## MgCdSeS (P3m1): electron affinity against thickness of a film with (11-20) faces

At which thickness of a film with (11-20) faces does the electron affinity of MgCdSeS (P3m1) reach 3.694 eV, within 0.010 eV? Calculations with r2SCAN in GPAW 26.7.0 answer this. The choice of setting is limited to 6.2, 8.3, 10.4 and 12.5 Å.

We begin at 8.3 Å and get 3.672 eV. The value is below the target. The direction is not yet known. A second run at 10.4 Å gives 3.701 eV. This meets the target 3.694 eV. No further runs are needed.